A series of PBE calculations with PySCF 2.15.1 was used to identify the pressure at which the Fermi velocity of Ag (fcc) comes to 14.85 ×10⁵ m/s, within 0.02 ×10⁵ m/s. Prior to these calculations, the geometries were relaxed with PBEsol. Calculations are available only at the following settings: 0, 3, 6, 9 and 12 GPa.

The first run, at 0 GPa, gives 14.46 ×10⁵ m/s.
The first run used the extreme setting and returned a value that was too low. This left settings on a single side of it, of which 6 GPa was tried next. The result was 14.69 ×10⁵ m/s.
The straight line through the last two points meets the target at roughly 10.2 GPa. We therefore ran 9 GPa, the nearest available setting, and obtained 14.79 ×10⁵ m/s.
A linear estimate from the last two results places the target near 10.8 GPa. At the closest available setting, 12 GPa, we obtain 14.88 ×10⁵ m/s.
Although the target of 14.85 ×10⁵ m/s is bracketed by the results at the adjacent settings 9 GPa and 12 GPa, neither result lies within the tolerance. Of the two, 12 GPa comes closest, giving 14.88 ×10⁵ m/s. Interpolating linearly between them places the target near 11.0 GPa.